# Searching films with (001) faces for a target electron affinity

This section searches 11 films with (001) faces for one whose electron affinity is 3.969 eV, within 0.100 eV. Each candidate is calculated in turn with WC in GPAW. All structures used here had first been relaxed with PBE.

For each candidate, the band gap is already known from earlier calculations and is given below.

```
candidate        crystal structure                    film  band gap (eV)
TaAlO4(001)                   C2/m                  12.4 Å            3.8
Ti3S2O4(001)                     –   7 Å, S at the surface            1.0
MgSiO3(001)                      –   7 Å, O at the surface            3.3
Mg3Si3S2O7(001)                  –   7 Å, S at the surface            1.7
Ti3Se2O4(001)                    –  7 Å, Se at the surface            0.5
PbSe(001)                rock salt                  12.4 Å            0.9
MgTi2O5(001)                  Cmcm                  15.2 Å            2.0
KNaSe(001)                    Pnma                   8.8 Å            1.8
ZnBi2O6(001)              P4_2/mnm                   5.0 Å            0.4
TiO2(001)                        –   7 Å, O at the surface            1.4
LiAlO2(001)               P4_12_12                   6.3 Å            3.8
```

Since earlier results for films with (001) faces show that those with a larger band gap mostly have a smaller electron affinity, the band gap of each candidate offered a guide to where its electron affinity would lie.

Starting with TiO2(001), the calculation gives 4.898 eV.

The result lies above the target. The next candidate therefore has a larger band gap: MgTi2O5(001), at 2.0 eV, which gives 4.170 eV.

The result is too high. Turning to a larger band gap, the next candidate is MgSiO3(001) (3.3 eV), which gives 3.407 eV.

The search stops without a match. Based on the values obtained so far, a suitable crystal would need a band gap from 2.0 eV to 3.3 eV, and no remaining candidate has one in that range. Of the crystals computed, MgTi2O5(001) came nearest, with 4.170 eV.